Screening crystals of space group R-3c by their band gap

Calculations with WC in Quantum ESPRESSO 7.5 are used to identify which of 9 crystals of space group R-3c reaches a band gap of 2.415 eV, within 0.100 eV, by taking the candidates one at a time.

The table below lists, for each candidate, the mean nearest-neighbour distance obtained in earlier calculations.

| candidate | mean nearest-neighbour distance (Å) |
|---|---|
| NiBiO3 | 2.017 |
| InBO3 | 1.538 |
| Al2S3 | 2.372 |
| Al2Se3 | 2.517 |
| ScBO3 | 1.530 |
| LiBiO3 | 1.957 |
| LaAlO3 | 2.021 |
| Al2O3 | 1.865 |
| ScAlO3 | 1.915 |

Since earlier results for crystals of space group R-3c show that a larger mean nearest-neighbour distance mostly goes with a smaller band gap, the mean nearest-neighbour distance of each candidate serves as a guide in choosing which one to try.

Taking Al2Se3 first, we obtain 1.160 eV.

That result is too low, so a crystal with a smaller mean nearest-neighbour distance comes next: Al2S3, whose mean nearest-neighbour distance is 2.372 Å. It gives 2.352 eV.

This crystal is therefore the one the search was looking for.